One of 12 crystals that contain gallium is to be found whose minimum direct gap is 3.0 eV, to within 0.1 eV. PBE calculations in VASP 6.6.1 treat one candidate at a time. All calculations use structures relaxed earlier with PBEsol. Each candidate's mean atomic mass, known in advance, is given below.

```
candidate,mean atomic mass (u)
AlGa4As3P2 (R3m),59
Li2AlGaO4 (C2/m),22
GaIn3P4 (R3m),67
ScGaInN3 (Cm),45
GaAlN2 (Pmc2_1),31
LiGaS2 (P3m1),35
GaInP2 (I-42d),62
BaGa2As2 (P2_1/c),85
LiGaO2 (R-3m),27
Sc2GaBN4 (Pm),28
YSc2GaN4 (I-4m2),38
GaInN2 (R-3m),53
```

For crystals that contain gallium, a higher mean atomic mass has mostly gone with a smaller minimum direct gap in earlier results, and the choice follows this.

Starting with Li2AlGaO4, the calculation gives 5.1 eV.

Since the value is too high, the next candidate has a higher mean atomic mass: ScGaInN3, with 45 u. Result: 1.4 eV.

A linear estimate puts the target at a mean atomic mass of about 35 u. LiGaS2, at 35 u, is the nearest remaining candidate and gives 0.7 eV.

Here the rule of thumb fails: LiGaS2 moved the result away from the target. Mean atomic mass is not the whole story. The search goes on. Since the value is too low, the next candidate has a lower mean atomic mass: LiGaO2, with 27 u. Result: 4.3 eV.

The last two results give a linear estimate of about 30 u for the mean atomic mass. Among the rest, GaAlN2 (31 u) is nearest. It gives 3.0 eV.

With this result the target 3.0 eV is met, and this crystal is the answer.